Which of these 9 crystals of three elements reaches a density of 6.14 g/cm³? A miss of up to 0.20 g/cm³ is allowed. We compute the density of one candidate after another, using r2SCAN in VASP.

The known values of mean atomic mass for the candidates are as follows.

```
candidate        mean atomic mass (u)
Hf2TaC (Imm2)                     137
Ba2BrN (R-3m)                      92
GaCuTe2 (I-42d)                    97
Mg5ZnO6 (C2/m)                     24
Zn2HgS3 (Imm2)                     71
InBBi2 (R3m)                      136
Al5Ni4Cu (P4/m)                    43
Sn8SeS7 (P2/m)                     78
HfRuSi (P-62m)                    103
```

Earlier results for crystals of three elements show a pattern. Those with a higher mean atomic mass mostly have a higher density. This guides our choice.

Start with Mg5ZnO6. The calculated density is 4.20 g/cm³.

The result is below the target. We move to Al5Ni4Cu, with a higher mean atomic mass of 43 u. Its result is 6.03 g/cm³.

That is the crystal we wanted. It took two runs.